Reaching a target volume per atom in MgZn3Cd2O6 (P3m1) by varying the biaxial strain in the (0001) plane

At which biaxial strain in the (0001) plane does the volume per atom of MgZn3Cd2O6 (P3m1) come to 12.79 Å³, within 0.02 Å³? This is determined here by calculations with LDA, carried out in GPAW. Only the settings -1, 0, +1 and +2 % were available for the runs.

At 0 %, the first calculation gives a value of 12.55 Å³. At this point the result is too low. It is known that stretching a crystal usually gives it more volume. This points the search toward +1 %, where the value is 12.68 Å³. From the last two runs, a linear estimate puts the target at about +1.8 %. The closest setting available is +2 %, and there the result is 12.79 Å³. Since this falls within the tolerance, the search is finished.